At which pressure does the band gap of H3C8N2O2 (P2_1) reach 1.11 eV, to within 0.01 eV? Calculations with rVV10 in the unnamed code can answer that. The calculations can only be run at a fixed set of settings: 0, 1.5, 3 and 6 GPa.

A first calculation is made at 0 GPa. It returns 1.29 eV.

With the first run at a limit of the range and its value too high, the remaining candidates all lie on one side. Trying 3 GPa next gives 1.10 eV. This run at 3 GPa gives 1.10 eV, close enough to 1.11 eV. The search took two runs.